This section determines the pressure at which the band gap of Li2S (antifluorite) equals 3.27 eV to within 0.02 eV, using PBE calculations in VASP. The available runs are restricted to 0, 5, 10, 15 and 20 GPa, and no intermediate settings can be computed.

The initial run is made at 0 GPa and yields 3.40 eV. The search began at an extreme of the available settings. The value obtained there was too high, which leaves only settings on one side. Of these, 5 GPa is taken next and gives 3.32 eV.

The straight line through the two most recent results meets the target at roughly 8.1 GPa. At 10 GPa, the nearest setting that can be used, the calculation gives 3.24 eV. The available settings do not include one that reaches 3.27 eV within the tolerance. The results for the neighbouring settings 5 GPa and 10 GPa lie on either side of it, with 10 GPa the closer at 3.24 eV. Linear interpolation between these results gives about 8.1 GPa.

All runs discussed in this section are summarised in the table below, in the order of execution.

| pressure (GPa) | band gap (eV) |
|---|---|
| 0 | 3.40 |
| 5 | 3.32 |
| 10 | 3.24 |